At which share of Sb replaced by Bi does the density of K4AgAuSb2 (C2/m) reach 4.76 g/cm³, within 0.04 g/cm³? Calculations with PBE in VASP 6.6.1 are used to answer this question. Within this study, a crystal can be computed at 0, 25, 50, 75 and 100 % only.

A first calculation at 100 % yields 4.97 g/cm³.

With the extreme setting of the first run giving too high a result, every remaining candidate lay on a single side of it. Of these, 75 % was tried next, and the calculation returned 4.78 g/cm³. This meets the target within the tolerance, and two runs were needed in all.